### Solution sheet: biaxial strain in the (001) plane and the in-plane stress of Lu2CdS4 (spinel)

Goal: the biaxial strain in the (001) plane where Lu2CdS4 (spinel)'s in-plane stress comes to -1.3 GPa, within 0.1 GPa. Calculations are done with PBE in GPAW. The choice of setting is limited to -1.6, -0.8, +0.8 and +1.6 %.

Start at +0.8 %. The result is 0.6 GPa. The result is too high. Recall that more stretching needs more tensile stress. We therefore try -1.6 % and get -1.2 GPa. The value lies within the tolerance, so we stop.